A search among crystals of three elements for a chosen Young's modulus

Which of 9 crystals of three elements has a Young's modulus of 40 GPa, within 4 GPa? The Young's modulus is calculated for one candidate at a time, with PET-OMat-S+D3(BJ) in UPET.

We start from earlier calculations. They give the following mean nearest-neighbour distance for the candidates.

| candidate | structure | mean nearest-neighbour distance (Å) |
|---|---|---|
| GaTlS2 | P-6m2 | 2.49 |
| ScAlN2 | C2 | 2.07 |
| BiSbI6 | R-3 | 3.04 |
| Ga2TeSe2 | P1 | 2.45 |
| Cd2PI | R3m | 2.61 |
| W5Se4S6 | Cm | 2.44 |
| TaNbBi2 | C2 | 2.85 |
| Cs3BrCl2 | Immm | 3.49 |
| Bi3Te2Se | P3m1 | 3.03 |

A rule from earlier results applies to crystals of three elements. Those with a larger mean nearest-neighbour distance mostly have a lower Young's modulus. So the mean nearest-neighbour distance guides the choice.

We start with BiSbI6. The result is 18 GPa. That is too low. So a crystal with a smaller mean nearest-neighbour distance comes next: TaNbBi2, whose mean nearest-neighbour distance is 2.85 Å. It gives 111 GPa. Draw a straight line through the last two results. It reaches the target near a mean nearest-neighbour distance of 3.00 Å. The closest remaining candidate is Bi3Te2Se (3.03 Å), which gives 42 GPa. Close enough. This is the crystal with a result near 40 GPa, and no more candidates are needed.